This search determines the pressure that gives Sr3HfTi2O9 (P4/mmm) a density of 5.98 g/cm³ within 0.01 g/cm³. Each run is a MACE-MPA-0 calculation in MACE. No runs can be made at settings other than 0, 2.5, 5 and 7.5 GPa.

Starting at 0 GPa, the result is 5.82 g/cm³. The last result is too low. Given that pressure raises the density, the search moves to 2.5 GPa. This setting yields 5.91 g/cm³. The last two runs define a straight line that meets the target at about 4.4 GPa. Running at the nearest available setting, 5 GPa, gives 5.99 g/cm³. This meets the target within the tolerance. The search ends after three runs.